Minimum direct gap of AlIn4P5 (Cm) as a function of strain along [010] under uniaxial stress

Calculations with PBEsol+D3(BJ) in SIESTA were used to find the strain along [010] under uniaxial stress that brings the minimum direct gap of AlIn4P5 (Cm) to 1.109 eV within 0.004 eV. The structures used in these calculations had previously been relaxed with PBEsol. Calculations are available only at -2.25, -1.5, -0.75 and 0 %.

The search starts at 0 %, with a result of 1.157 eV. A value that is too high at the very end of the range leaves only the settings on one side to be tried, and the search accordingly moved to -1.5 %, where the result was 1.107 eV. With this result inside the tolerance, the search is complete. It required two runs. An interpolation between the runs gives about -1.440 % as the setting for exactly 1.109 eV.